Tuning the volume per atom of Cr2CN (P-6m2) by biaxial strain in the (10-10) plane

This search concerned the biaxial strain in the (10-10) plane needed for Cr2CN (P-6m2) to reach a volume per atom of 8.138 Å³, within 0.030 Å³. The volume per atom was calculated with PBEsol, using VASP. The calculations were restricted to the settings -1.2, 0, +1.2 and +2.4 %, and no other values were accessible.

The first run, at 0 %, gave 7.939 Å³.

At this stage the result was too low. It is known that stretching a crystal usually gives it more volume, so the search moved to +1.2 %. There the value was 8.080 Å³.

The last step had gone the right way but not far enough, so the next run was made further on, at +2.4 %. It gave 8.223 Å³.

The target of 8.138 Å³ lay between the results for +1.2 % and +2.4 %, which were neighbouring settings, but neither result was within the tolerance. The closer of the two was +1.2 %, with 8.080 Å³. A straight line between the two results reached the target at about +1.7 %.